The aim was to find the biaxial strain in the (11-20) plane at which SiGe3 (P-3m1) has a density of 4.514 g/cm³, to within 0.010 g/cm³, using PET-OMAD-S calculations in UPET 0.3.1. Calculations are available only at -1, 0, +1 and +2 %, so the answer is limited to these settings.

Starting at 0 %, we obtain 4.650 g/cm³.
So far the result is too high. Because stretching a crystal usually lowers its density, the search continued with +1 % and obtained 4.582 g/cm³.
A linear estimate from the last two runs points to about +2.0 %. We used +2 %, as near to this as possible, and found 4.513 g/cm³.
That is close enough to the target, 4.514 g/cm³, and the search stops here after three runs.